At which biaxial strain in the (001) plane does Pt2SiGe (Pmc2_1) reach a volume per atom of 15.571 Å³, within 0.040 Å³? We answer that by running r2SCAN calculations in VASP 6.6.1. Keep in mind that the choices are -3, -1.5, 0, +1.5 and +3 %. We can't do a run at any other setting.

Our first run is at +3 %, and it comes out at 16.286 Å³. So far the result is too high. The physics helps here: stretching a crystal usually gives it more volume. Following that, we pick +1.5 %, which comes out at 16.015 Å³. If you draw a straight line through the last two points, it reaches the target near -1.0 %. So we go to -1.5 %, the closest available, and get 15.579 Å³. This is close enough to 15.571 Å³, within the tolerance, so the search is done after three runs.